Our goal: tune the biaxial strain in the (0001) plane until the volume per atom of MgZnSe2 (P3m1) comes to 23.37 Å³, to within 0.02 Å³. Each run is an LDA calculation done in VASP. Keep in mind that runs are possible only at -1.5, -1, -0.5 and 0 %, and at no other setting.

First we try 0 %. The result is 23.52 Å³.

The result is too high. It helps to recall that stretching a crystal usually gives it more volume. Following that, we try −0.5 %, which gives 23.38 Å³. So −0.5 % does it, with 23.38 Å³. We got there in two runs.